The maximum atomic spin moment of Sr2IrS2O2 (I4/mmm) as a function of pressure

At which pressure does the maximum atomic spin moment of Sr2IrS2O2 (I4/mmm) reach 0.247 μB, within 0.020 μB? This is answered here by calculations with PBEsol in VASP 6.6.1. For reference, the available settings are 0, 2.5, 5 and 7.5 GPa, and no others.

A first run is made at 7.5 GPa. The result is 0.125 μB.

Since the first run already used the outermost setting and fell short, only one side of the range is left to try. With 5 GPa, the value comes out at 0.239 μB. This meets the target: at 5 GPa, the value is 0.239 μB, after two runs in all.